## Screening crystals of three elements for minimum direct gap

Which of 10 crystals of three elements has a minimum direct gap of 0.902 eV, to within 0.050 eV? The minimum direct gap is obtained candidate by candidate from rev-vdW-DF2 calculations in VASP 6.6.1.

The table below lists the formation energy of each candidate, taken from earlier calculations.

```
candidate        formation energy (eV/atom)
Sr3SnI8 (P3m1)                       -1.724
GaAlN2 (Pmma)                        -0.606
W4Te7Se (Cm)                         -0.105
AlSbO3 (P4mm)                        -2.267
MgPbS2 (R3m)                         -0.945
WAsBr (P6_3mc)                       -0.090
GaBN2 (P3m1)                          0.043
Ca2MgSe3 (Immm)                      -1.812
WTeSe (P6_3mc)                       -0.276
W2TeSe3 (P3m1)                       -0.404
```

In earlier work on crystals of three elements, crystals with a higher formation energy were mostly found to have a smaller minimum direct gap. The search uses this tendency to select candidates.

The initial calculation, for W2TeSe3, yields 1.128 eV. This is too high, so a crystal with a higher formation energy is taken next: WAsBr, whose formation energy is -0.090 eV/atom. It gives 0.972 eV. A result above the target calls for a crystal with a higher formation energy. The next candidate, GaBN2 (0.043 eV/atom), gives 0.856 eV. The result matches the target of 0.902 eV within the tolerance, so this is the crystal that was looked for.